Finding the biaxial strain in the (001) plane that gives GeSnC2 (Cm) the wanted minimum direct gap

At which biaxial strain in the (001) plane does the minimum direct gap of GeSnC2 (Cm) reach 1.82 eV, within 0.01 eV? I answer this question with optB88-vdW calculations in VASP 6.6.1. The geometries were fixed in advance by a relaxation with r2SCAN, and these calculations used them as they were. I can only run the calculation at the following settings: -0.5, 0, +0.5 and +1 %.

I begin at 0 %, which gives 1.88 eV. The value so far is too high, but I do not yet know which way to go. A second run at +1 % gives 1.76 eV. If I draw a straight line through the last two results, it meets the target near +0.50 %. I run the closest available setting, +0.5 %, and obtain 1.82 eV. That meets the tolerance, and the search is complete.